For ZnTe (zinc blende), we searched for the share of Zn replaced by Mg that brings the band gap to 2.424 eV, allowing a deviation of 0.060 eV, using r2SCAN+D3(BJ) as implemented in VASP. Before the calculations reported here, each structure was relaxed with PBEsol. Runs are available at 0, 25, 50, 75 and 100 % and at no other settings.

Beginning at 0 %, we find 1.903 eV. Because the first run was already at a limit of the range and came out too low, the remaining choices all fall on one side. 25 % was next in line and produced 1.960 eV.

Since the previous step had not gone far enough, we moved further in the same direction, to 75 %, which gives 2.449 eV. This is within the tolerance of the target value, so the search ends here after three runs. By interpolation between the runs, the setting for exactly 2.424 eV is about 72.4 %.

For reference, every run discussed so far is collected below in the order it was made.

\begin{tabular}{lr}
\hline
share replaced (\%) & band gap (eV) \\
\hline
0 & 1.903 \\
25 & 1.960 \\
75 & 2.449 \\
\hline
\end{tabular}